The question here is which of 13 crystals that contain copper has a linear thermal expansion coefficient at 300 K of 18.37 ×10⁻⁶/K, to within 0.70 ×10⁻⁶/K. We calculate the linear thermal expansion coefficient at 300 K for one candidate at a time with PBEsol in VASP 6.6.1.

We already have the formation energies of all the candidates from earlier work:

| candidate | formation energy (eV/atom) |
|---|---|
| Cu3Au (Cu3Au type) | -0.049 |
| Al2NiCu (P-6m2) | -0.314 |
| AlIn2Cu3O6 (C2/m) | -1.483 |
| In2CuAgTe4 (I-4) | -0.221 |
| GaInCu2Se4 (I-4) | -0.432 |
| Sc2GaCu3O6 (C2/m) | -2.066 |
| Li2CuSb (F-43m) | -0.435 |
| LiZnCu2 (Heusler) | -0.085 |
| AlCu3Rh2O6 (C2/m) | -1.180 |
| InCu3Rh2O6 (C2/m) | -0.857 |
| Cu2As (P4/nmm) | -0.002 |
| Al2CuAgS4 (I-4) | -0.790 |
| AlCuSe2 (I-42d) | -0.605 |

In earlier work on crystals that contain copper, the linear thermal expansion coefficient at 300 K has generally been larger where the formation energy is higher, so we pick candidates with that in mind. For AlIn2Cu3O6, the first candidate, the calculated linear thermal expansion coefficient at 300 K is 4.65 ×10⁻⁶/K. Too low, then, so we look for a higher formation energy and pick Al2NiCu (-0.314 eV/atom). The result is 14.04 ×10⁻⁶/K. The result is too low. Choosing a higher formation energy, we take Cu2As, whose formation energy is -0.002 eV/atom, and get 18.04 ×10⁻⁶/K. This crystal is the one sought, which ends the search after three runs.